# Which of the films with (11-20) faces reaches a given ionisation energy

We calculate the ionisation energy of 14 films with (11-20) faces one by one with PBE in GPAW 26.7.0 until one reaches 2.805 eV within 0.200 eV. For the structures, we rely on a prior relaxation with r2SCAN. For each candidate, the band gap is already known from earlier calculations:

| candidate | crystal structure | film | band gap (eV) |
|---|---|---|---|
| KSn2AsBr2(11-20) | P-6m2 | 6.3 Å | 0.220 |
| InP(11-20) | wurtzite | 8.4 Å | 1.575 |
| HgCdTe2(11-20) | R3m | 9.4 Å | 1.038 |
| CsSbF6(11-20) | R-3 | 3.8 Å | 5.723 |
| NaCNO(11-20) | R3m | 5.2 Å | 4.460 |
| CsCrS2(11-20) | R-3m | 7.3 Å | 0.186 |
| ZnCdTe2(11-20) | P3m1 | 6.6 Å | 1.998 |
| BaS(11-20) | NiAs type | 10.9 Å | 1.743 |
| Pb2SeS(11-20) | R-3m | 4.3 Å | 1.613 |
| SiGe(11-20) | P-6m2 | 7.8 Å, H-capped | 1.503 |
| SiGe3(11-20) | R3m | 9.9 Å, H-capped | 1.052 |
| In2SbP(11-20) | P3m1 | 6.7 Å | 0.747 |
| PbSbAsO6(11-20) | P312 | 7.8 Å | 2.556 |
| Ba2PCl(11-20) | R-3m | 9.2 Å | 1.177 |

Among films with (11-20) faces, a larger band gap mostly goes with a higher ionisation energy, according to earlier results. The search uses this to pick the next candidate.

Our first calculation, for InP(11-20), gives an ionisation energy of 5.320 eV.

This is too high, so we turn to a crystal with a smaller band gap: CsCrS2(11-20), with 0.186 eV, which gives 2.710 eV.

This crystal is the one the search looks for, so it ends here.